Crystals that contain selenium selected by effective electron mass

Calculations with PBEsol+D3 in SIESTA, carried out for one candidate at a time, are used to find which of 10 crystals that contain selenium has an effective electron mass of 0.19 mₑ within 0.01 mₑ. Values of minimum direct gap for the candidates, obtained in earlier calculations, are collected in the table below.

```
candidate      structure  minimum direct gap (eV)
Mg2AlCuSe4         I-42m                    1.593
Zn2TeSe             P3m1                    0.606
InSe            P6_3/mmc                    0.301
Mg3Cd4Te6Se           Cm                    1.428
MgSe         zinc blende                    2.719
ZnCd3SeS3            R3m                    1.265
SrMgSe2             R-3m                    2.375
Mg4CdSe4S           Imm2                    2.254
Zn3Te2Se            P3m1                    0.708
In4Se3S             C2/m                    0.404
```

The choice of candidates rests on a trend seen in earlier results for crystals that contain selenium, where a larger minimum direct gap mostly comes with a larger effective electron mass. For the first candidate, Mg2AlCuSe4, the calculation gives 0.15 mₑ. This is too low, so a crystal with a larger minimum direct gap is taken next: SrMgSe2, whose minimum direct gap is 2.375 eV. It gives 0.17 mₑ. The value lies below the target. The search therefore moves to MgSe, with a larger minimum direct gap of 2.719 eV, and obtains 0.19 mₑ. With its result inside the tolerance, this crystal is the one sought, and no further candidates are examined.